## Searching among crystals that contain rhenium for a given bulk modulus

With PBEsol in the unnamed plane-wave code, the bulk modulus of 13 crystals that contain rhenium is calculated in turn to find one within 10.0 GPa of 328.0 GPa.

Earlier calculations give the formation energy of each candidate:

| candidate | structure | formation energy (eV/atom) |
|---|---|---|
| Re2SiGe | P2_1 | -0.1251 |
| Ta2Re3 | R-3m | -0.1718 |
| Zr2Nb2ReW | C2/m | -0.1703 |
| SrReTeO6 | P312 | -1.7731 |
| NaInRe2O8 | I-4 | -1.6531 |
| Nb2VRe | P2/m | -0.1361 |
| Re2W3 | R-3m | 0.0829 |
| TaReMoP3 | P-6 | -0.6960 |
| Zr2Ta2ReW | C2/m | -0.2135 |
| Ba2LiReO6 | Fm-3m | -2.4616 |
| Sr2VReO6 | Fm-3m | -2.5240 |
| Pt3Re | I4/mmm | -0.0652 |
| ZrTiRe4 | P6_3mc | -0.2621 |

Earlier results for crystals that contain rhenium show that those with a higher formation energy mostly have a higher bulk modulus. This guides the choice.

1. The first result, for Nb2VRe, is 234.6 GPa.
2. Too low. Moving to a higher formation energy, the next candidate is Re2W3 (0.0829 eV/atom), which yields 346.3 GPa.
3. A linear estimate from the last two results points to a formation energy of about 0.0470 eV/atom. The nearest remaining candidate is Pt3Re, at -0.0652 eV/atom, which gives 328.6 GPa.

That meets the target of 328.0 GPa, and the search stops after three runs.